Finding the pressure that gives SnSeS (P3m1) a target density

This search asks at which pressure the density of SnSeS (P3m1) reaches 5.63 g/cm³, within 0.02 g/cm³. PBE+D3(BJ) calculations in VASP 6.6.1 answer it. The data set contains runs at 0, 1, 2, 3 and 4 GPa only.

The first run, at 0 GPa, gives 5.29 g/cm³. Because the value is too low and pressure raises the density, the search chooses 1 GPa next. That run returns 5.46 g/cm³. A linear estimate from the last two runs puts the target near 2.0 GPa. We run at 2 GPa, the closest setting available, and obtain 5.59 g/cm³. The result approaches the target but stops short, so we push on to 4 GPa and get 5.80 g/cm³. The target lies between the results at 2 GPa and 4 GPa, so the next run goes to 3 GPa, between them. It gives 5.70 g/cm³. Between 2 GPa and 3 GPa the result passes the target of 5.63 g/cm³, but both values stay outside the tolerance and no further setting is available. The best result is 5.59 g/cm³, at 2 GPa. A straight line through the two results reaches the target at about 2.4 GPa.